The question is which biaxial strain in the (001) plane brings the strain normal to the plane of La3Ni2B2N3 (I4/mmm) to -1.06 %, within 0.20 %. Calculations with PBEsol in Quantum ESPRESSO 7.5 answer it. The set of possible settings is limited to -2.4, -1.2, +1.2 and +2.4 %.

Starting at +2.4 % yields -1.82 %.

The value so far is too low. It is known that a crystal that is stretched in a plane usually gets thinner across it. This points to -1.2 %. The run there gave 1.18 %.

The linear estimate from the last two runs is about +1.5 %. The closest setting on offer is +1.2 %. The result is -0.95 %.

This is close enough to -1.06 %. The search is complete.

For reference, each run from the steps above is listed here in sequence.

```
strain (%)  normal strain (%)
2.4                     -1.82
-1.2                     1.18
1.2                     -0.95
```